### Setting the shortest interatomic distance of YN (rock salt) by pressure

At which pressure does the shortest interatomic distance of YN (rock salt) reach 2.420 Å, within 0.003 Å? Calculations with PBEsol in the unnamed plane-wave code are used to find out. Runs can be done only at 0, 0.3, 3 and 7.5 GPa, and at no other settings.

The first run, at 0 GPa, gives 2.428 Å. So far the result is too high, and pressure usually brings the atoms closer together. That points to 0.3 GPa, and the run there gives 2.427 Å. A straight line through the last two runs reaches the target at about 2.40 GPa. The nearest available setting is 3 GPa, which gives 2.414 Å. Between 0.3 GPa and 3 GPa, two adjacent settings, the result passes 2.420 Å, yet neither one lands within tolerance. The nearest is 3 GPa, giving 2.414 Å. A linear estimate places the crossing near 1.75 GPa.